A search among films that contain tellurium for a prescribed electron affinity

The question addressed here is which of 9 films that contain tellurium has an electron affinity of 3.571 eV, within 0.030 eV. The electron affinity is calculated with LDA in SIESTA 5.4.2, one candidate at a time. The crystal structures used here had previously been relaxed with PBE. The table below gives, for each candidate, the band gap from earlier calculations.

| candidate | crystal structure | film | band gap (eV) |
|---|---|---|---|
| Mg4Te3Se(010) | Cm | 11.3 Å | 2.444 |
| MgCdTe2(11-20) | P3m1 | 9.3 Å | 2.009 |
| InAuTe2(11-20) | P3m1 | 9.3 Å | 0.856 |
| Cd2HgTe2Se(010) | Imm2 | 4.6 Å | 1.689 |
| ZnHg2Te2Se(100) | I-4m2 | 9.0 Å | 0.846 |
| Zn2TeSe(11-20) | – | 8 Å, Te at the surface | 2.248 |
| Pb6Te2SeS3(110) | P2/m | 3.8 Å | 0.280 |
| SnPbTeSe(11-20) | R3m | 6.7 Å | 0.513 |
| PtTeSe(11-20) | P3m1 | 3.9 Å | 0.569 |

Within films that contain tellurium, earlier results show a smaller electron affinity mostly accompanying a larger band gap, which guides the selection.

The first crystal calculated is SnPbTeSe(11-20), with the result 4.178 eV.

The result lies above the target. Moving to a larger band gap, the next candidate is MgCdTe2(11-20), at 2.009 eV, and it gives 3.775 eV.

With the value too high, Mg4Te3Se(010) is chosen next for its larger band gap of 2.444 eV. Its result is 3.580 eV.

The result matches the target of 3.571 eV, so this is the crystal that was looked for.